The task is to find the pressure at which In2Se2S (P3m1) has a lattice parameter c of 9.1788 Å, within 0.0300 Å. I use r2SCAN+D4 in VASP 6.6.1 for the calculations. Runs are available at 0, 1.5, 3 and 6 GPa and at no other setting.

I begin with 0 GPa, which yields 9.4234 Å.

The current result is too high. I use the fact that pressure usually shortens the lattice parameters to choose the side, and run 1.5 GPa. The result is 9.1591 Å.

That is within the tolerance, which ends the search.